The task is to find the pressure at which Si3CO8 (C2/m) has a mean nearest-neighbour distance of 1.6568 Å, to within 0.0006 Å. I use MACE-MPA-0+D3(BJ) in MACE for the runs. In this workflow I am limited to the settings 0, 4, 8 and 12 GPa.

My first run is at 0 GPa and gives 1.6543 Å. Because the first run, at the end of the range, gave a value that was too low, I could only move in one direction. I chose 8 GPa and obtained 1.6611 Å. Drawing a straight line through the last two points, I expect the target at about 2.9 GPa. The run at 4 GPa, the nearest setting, gives 1.6572 Å. This result is close enough to the target of 1.6568 Å, and I end the search after three runs.